Our goal is a crystal with a change in volume per atom of 1.71 %, within 0.08 %, chosen from 9 hafnium-doped crystals that contain tellurium. The calculations use r2SCAN+rVV10 in the unnamed code, and we run them for one candidate at a time. Before we begin, it helps to look at the distance to the site's neighbours of each candidate. The values come from earlier calculations and are shown below.

```
candidate   crystal structure                      defect  mean distance to neighbours (Å)
Bi3SbTe6                  R3m  Hf-doped, cell of 40 atoms                             2.92
Ge2BiSbTe5                R3m  Hf-doped, cell of 36 atoms                             2.92
MoTe2                P6_3/mmc  Hf-doped, cell of 24 atoms                             2.83
CdTe              zinc blende  Hf-doped, cell of 32 atoms                             2.80
ZnTe              zinc blende  Hf-doped, cell of 32 atoms                             2.79
Ge2Sb2Te5               P-3m1  Hf-doped, cell of 36 atoms                             2.90
GeSb2Te4                  R3m  Hf-doped, cell of 28 atoms                             2.91
GeSb4Te6S               P-3m1  Hf-doped, cell of 36 atoms                             2.91
WMoTe3S                  P3m1  Hf-doped, cell of 24 atoms                             2.67
```

Among hafnium-doped crystals that contain tellurium, a larger distance to the site's neighbours mostly goes together with a smaller change in volume per atom, as earlier results show. This gives us a useful hint for choosing the next candidate.

We begin the search with Hf-doped WMoTe3S. The result is 2.40 %. Since the value exceeds the target, the next candidate should have a larger distance to the site's neighbours. The calculation for Hf-doped ZnTe, whose distance to the site's neighbours is 2.79 Å, gives 1.69 %. This matches the target of 1.71 %, so this crystal is the one we were looking for. The search took two runs.